### Number of layers required for a chosen ionisation energy in WO2 (P6_3/mmc)

Using CP2K 2026.2 at the PBE level, we searched for the number of layers giving WO2 (P6_3/mmc) an ionisation energy of 6.297 eV, within 0.020 eV. Relaxation of the structures had been done with rev-vdW-DF2 ahead of these runs. The settings open to us are limited to 1, 2, 3 and 4 layers.

At 1 layer the result is 6.512 eV. Starting from an extreme setting gave a value above the target. That leaves only the settings on one side, and 2 layers comes next, at 6.308 eV. That meets the tolerance, and the search finishes after two runs.